The task is to find the uniaxial strain along x at which MoTe2 (P6_3/mmc) has a minimum direct gap of 1.00 eV, to within 0.01 eV. The calculations use PBE+D3(BJ) in the unnamed code. Our choice is restricted to -3, -2.4, -1.8, -1.2, -0.6 and 0 %, because these are the only settings at which a run can be done.

We start at 0 % and obtain 1.03 eV. The first run used a setting at one end of the range, and its value came out too high. That leaves only settings on one side, so the next run uses -1.2 %, which gives 0.98 eV. A linear estimate from the last two runs puts the target near -0.72 %. We run at -0.6 %, the closest available setting, and get 1.00 eV. That is within the tolerance, and the search ends here.

Here are the runs from this section once more, in the order in which they were done.

| strain (%) | minimum direct gap (eV) |
|---|---|
| 0 | 1.03 |
| -1.2 | 0.98 |
| -0.6 | 1.00 |